# InCuAsCl (I2_12_12_1): finding the right biaxial strain in the (100) plane for a target mean nearest-neighbour distance

Looking for the biaxial strain in the (100) plane that puts the mean nearest-neighbour distance of InCuAsCl (I2_12_12_1) at 2.406 Å to within 0.001 Å, using PBEsol calculations in GPAW. The available settings are limited to -1, 0, +1 and +2 %, and the answer must be sought among these.

The first run, at 0 %, gives 2.410 Å. The value so far is too high. Since stretching a crystal usually moves its atoms apart, the next run uses −1 %, which gives 2.406 Å. Close enough to 2.406 Å, so we're done.